# Choosing the strain along [001] under uniaxial stress for a desired mean nearest-neighbour distance in Nb2Co2SiGe (P-4m2)

The aim of this search is to find the strain along [001] under uniaxial stress at which the mean nearest-neighbour distance of Nb2Co2SiGe (P-4m2) reaches 2.4317 Å, within 0.0009 Å. The question is answered with PBEsol calculations in Quantum ESPRESSO 7.5. For this question, the available settings are -2.4, -1.2, 0, +1.2 and +2.4 %. Runs at any setting in between cannot be made.

The initial run is made at 0 % and gives 2.4225 Å. So far the value is too low. Since stretching a crystal usually moves its atoms apart, the next setting should lie on the side that corrects this, and +1.2 % was chosen. It gave 2.4270 Å. The last two runs define a straight line that crosses the target at about +2.5 %. Of the available settings, +2.4 % is closest, and it yields 2.4317 Å. This is close enough to the target to end the search, which took three runs in total.